**Which of the crystals that contain niobium has the density we are after?**

Out of 9 crystals that contain niobium, which one comes to a density of 6.5 g/cm³, within 0.2 g/cm³? We check the candidates one after another with PET-OMAD-S in UPET.

The table below gives the mean atomic mass, which is known for all candidates:

| candidate | structure | mean atomic mass (u) |
|---|---|---|
| Nb3Si | Pm-3n | 76.7 |
| Ta3Nb4N7 | C2/m | 72.3 |
| LiNbO2 | P6_3/mmc | 33.0 |
| HfNbSi2O8 | P2 | 38.0 |
| TaNb | P4/nmm | 136.9 |
| TaNbN2 | P-6 | 75.5 |
| NbSi2 | P6_222 | 49.7 |
| Zr2NbO6 | P-3m1 | 41.3 |
| NbWSi2Ge2 | Amm2 | 79.7 |

For crystals that contain niobium, earlier results show that mean atomic mass and density tend to rise together: a higher mean atomic mass mostly means a higher density. We use this to pick the next candidate. Ta3Nb4N7 goes first, and its density comes out at 11.4 g/cm³. The value lies above the target. A crystal with a lower mean atomic mass should help, so LiNbO2 (33.0 u) is next, giving 5.8 g/cm³. The linear estimate from the last two results is a mean atomic mass of about 37.9 u. That makes HfNbSi2O8, with 38.0 u, the nearest remaining match, and it gives 5.9 g/cm³. That is too low, so the next pick has a higher mean atomic mass: Zr2NbO6, at 41.3 u. It gives 6.5 g/cm³. That matches the target of 6.5 g/cm³, so this crystal is the one the search was after.